Goal: among 12 crystals of space group P4/mbm, find one with an elastic constant C13 of 176.6 GPa within 6.0 GPa. Each candidate is calculated in turn with MACE-MPA-0 using MACE 0.3.16.

Earlier calculations give the mean nearest-neighbour distance of each candidate:

```
candidate  mean nearest-neighbour distance (Å)
Cs3PtF5                                 2.4680
Ga3Ge2                                  2.7578
Y3Ag2                                   3.0957
Al3Ge2                                  2.7101
Nb2MnB2                                 2.1627
MnCr2B2                                 2.0408
La2Cu2Ag                                2.8363
Hf2AlNi2                                2.5884
SrHfO3                                  2.1987
MgHfO3                                  2.1056
Cs3CuF5                                 2.4058
HfPbO3                                  2.2132
```

Earlier results for crystals of space group P4/mbm show that those with a larger mean nearest-neighbour distance mostly have a lower elastic constant C13. This guides the choice.

A first calculation, for MgHfO3, returns 84.9 GPa. Too low. Turning to a smaller mean nearest-neighbour distance, the next candidate is MnCr2B2 (2.0408 Å), which gives 177.3 GPa. The search ends here, after two runs: this crystal meets the target, 176.6 GPa.